Of 16 crystals that contain silicon, one is sought whose mean nearest-neighbour distance is 1.75 Å, within 0.03 Å. Runs use PBE in GPAW, one candidate after another.

Each candidate's mean atomic mass is known beforehand. The values are as follows.

```
candidate	mean atomic mass (u)
SiC (Iba2)	20.0
WSiC2 (P6_3mc)	59.0
PdSi (zinc blende)	67.3
VRuSi (half-Heusler)	60.0
ZnSiSbP (Pmm2)	61.5
Si3Ge2SnN8 (C2)	32.9
Ti3Co3SiGe2 (P-6)	54.9
SiCO4 (I-4)	17.3
IrRuSiGe (P4mm)	98.5
SiGe3Sn2 (P3m1)	80.6
Si7Ge (I-42m)	33.7
Co2SiGe (P4/mmm)	54.6
Si2SnC5 (Cm)	29.4
HfSi2SnO8 (Cmmm)	40.1
Li9Si4 (P6_3/mmc)	13.4
NiSi3P4 (I-42m)	33.4
```

In earlier results for crystals that contain silicon, the mean nearest-neighbour distance was mostly larger where the mean atomic mass was higher. This rule, limited to crystals that contain silicon, informs the selection. The first candidate is Co2SiGe, with a mean nearest-neighbour distance of 2.44 Å. Since the value is too high, SiCO4 is chosen for its lower mean atomic mass of 17.3 u. Its result is 1.44 Å. A straight line through the two latest results meets the target at a mean atomic mass of about 28.9 u. Si2SnC5 (29.4 u) is the nearest still untried, and it gives 1.74 Å. This is the crystal in question, and the search ends.